Task: find the pressure at which the maximum atomic spin moment of Co (hcp) reached 1.50 μB, within 0.01 μB. Calculations were run with PBEsol in VASP 6.6.1. We could run the calculations at 0, 5, 10, 15 and 20 GPa, and at no other settings.

A first calculation at 0 GPa gave 1.58 μB. The result of the first run, made at an end of the range of settings, was too high. That left only the settings on one side. 5 GPa was tried next and gave 1.56 μB. A linear estimate placed the target at about 20.0 GPa. The run was made at 20 GPa instead, as the nearest possible setting, and gave 1.50 μB. This result was close enough to the target of 1.50 μB, within the tolerance, and the search was finished.